# Searching among crystals that contain silicon for a target band gap

To find the crystal among 13 crystals that contain silicon whose band gap is 4.0 eV, within 0.2 eV, the candidates were calculated one by one with PySCF at the WC level. The crystal structures used here had already been relaxed with PBE before these calculations were carried out.

The following table gives the mean atomic mass of each candidate, which was known before the search.

```
candidate,mean atomic mass (u)
SiO2 (P6_422),20.03
Si2Ge2Sn (R3m),64.03
SiGe2Pb (P3m1),95.14
Si3SnO8 (C2),27.58
SiSn (rock salt),73.40
SiSn3O8 (Pmmm),42.68
Si3GeO8 (C2),23.74
Ta2NbSi6 (C222),69.26
SiGe3C4 (P-43m),36.75
TiSiO4 (F-43m),23.32
Pd2Ir2SiGe (P3m1),116.33
ZrSiO4 (F-43m),30.55
SiGeO4 (F-43m),27.45
```

Among crystals that contain silicon, previous results suggest that when the mean atomic mass is higher, the band gap is mostly smaller, so this relation was used to select candidates. Starting with Ta2NbSi6, the band gap comes out as 0.0 eV. Since the result is too low, I chose a crystal with a lower mean atomic mass next, namely TiSiO4 (23.32 u), and it gives 3.9 eV. Since this result lies within the tolerance, this crystal is the one being looked for, and the search was complete after two runs.